The question here is at which pressure the lattice parameter c of YCd4SbO4 (P4/mmm) reaches 7.776 Å, within 0.010 Å. Calculations with PBEsol in SIESTA 5.4.2 are used to answer it. Within this work, runs are possible at 0, 2.5, 5 and 7.5 GPa and at no other settings.

At 0 GPa, the first run yields 8.039 Å. It is known that pressure usually shortens the lattice parameters. With the present value too high, the next run therefore uses 5 GPa, which yields 7.849 Å. Drawing a straight line through the last two results puts the target at about 6.9 GPa, so the next run is at 7.5 GPa, the nearest setting available. It gives 7.770 Å. This is within the tolerance, so the search ends here.